Using Quantum ESPRESSO 7.5 with PBEsol, we calculate the maximum atomic spin moment of 11 crystals of two elements one at a time, until one reaches 0.8 μB within 0.1 μB. The table below summarizes the density of states near the Fermi level of each candidate, taken from earlier calculations.

```
candidate,structure,DOS within 0.2 eV of the Fermi level (states/eV per atom)
CrFe3,R-3m,1.059
CoNi3,Cu3Au type,1.492
FeCo4,I4/mmm,0.913
GaFe3,I4/mmm,1.100
Co3Pd,P-6m2,0.978
AgRu,Cmmm,1.288
CrP,zinc blende,0.512
CoCu3,Cmme,0.581
MnFe3,R-3m,1.157
NbFe,Cmmm,0.790
Ni3Pd2,C2/m,1.571
```

For crystals of two elements, earlier results suggest a simple trend: the density of states near the Fermi level and the maximum atomic spin moment tend to move in opposite directions, so a higher density of states near the Fermi level mostly means a smaller maximum atomic spin moment. We let this trend guide the search.

1. For Co3Pd, the first crystal we calculate, the maximum atomic spin moment is 1.8 μB.
2. Since the value is too high, the next candidate should have a higher density of states near the Fermi level. We take Ni3Pd2, with 1.571 states/eV per atom, which gives 0.8 μB.

Since this falls within the tolerance, this crystal is the answer, found after two runs.